**Crystals of space group P4mm screened by minimum direct gap**

We look for a minimum direct gap of 1.50 eV, within 0.05 eV, among 12 crystals of space group P4mm. The minimum direct gap is calculated with LDA in VASP, one candidate at a time. From earlier calculations, each candidate has a known formation energy. The table collects them.

\begin{tabular}{lr}
\hline
candidate & formation energy (eV/atom) \\
\hline
CdSnO2 & -1.25 \\
Na6Cr2BrClO8 & -2.10 \\
WTeO6 & -1.80 \\
BaSrTi2O6 & -3.57 \\
ZrTiGe2O6 & -2.55 \\
CsYO2 & -2.49 \\
NaNbBi2O6 & -2.00 \\
Cr2Ag6BrClO8 & -1.09 \\
MgCdSn2O4 & -1.69 \\
Ba2ZrTiO6 & -3.60 \\
MgHfO3 & -3.24 \\
MgSnO3 & -2.09 \\
\hline
\end{tabular}

Earlier results give us a rule of thumb for crystals of space group P4mm. When the formation energy is higher, the minimum direct gap is mostly smaller. This guides which candidate we try. First up is WTeO6, with a minimum direct gap of 1.43 eV. This is too low, so we go to a crystal with a lower formation energy. That is MgSnO3, with −2.09 eV/atom. Its result is 1.48 eV. This is the crystal we were looking for.